## Density across crystals that contain sulfur and the search for a target value

We want to find, among 12 crystals that contain sulfur, one with a density of 7.394 g/cm³, give or take 0.100 g/cm³. I calculate the density with rev-vdW-DF2 in VASP 6.6.1 for one candidate after the other. The table below gives the known mean atomic mass of each candidate.

| candidate | structure | mean atomic mass (u) |
|---|---|---|
| TiMoTe2S2 | P-6m2 | 77 |
| Ge5Sn3Se4S4 | Pm | 73 |
| ZnS | P6_222 | 49 |
| ZrSnS4 | P-3m1 | 56 |
| ZrSn3S8 | Cm | 59 |
| W3MoTe6S2 | Pm | 123 |
| VW3Se3S5 | P3m1 | 83 |
| CdSnS2 | R3m | 74 |
| PbS | NiAs type | 120 |
| Cr2SBr2O | Pmm2 | 52 |
| Hf2SeS3 | P3m1 | 89 |
| Sn2As2Te4S | P-3m1 | 103 |

Earlier results for crystals that contain sulfur show that those with a higher mean atomic mass mostly have a higher density, so I used that to guide the choice.

Starting with TiMoTe2S2, the result was 5.966 g/cm³. Too low, so the search moved to a higher mean atomic mass. The next candidate, Sn2As2Te4S with 103 u, gave 6.084 g/cm³. That is too low, so the next candidate has a higher mean atomic mass: W3MoTe6S2, with 123 u. It gave 8.415 g/cm³. From the two latest results, a straight line suggests a mean atomic mass of roughly 114 u. Among the remaining candidates, PbS is closest with 120 u. Its result was 7.414 g/cm³. Since that is close enough to 7.394 g/cm³, this crystal is the one the search was meant to find, and the search ends after four runs.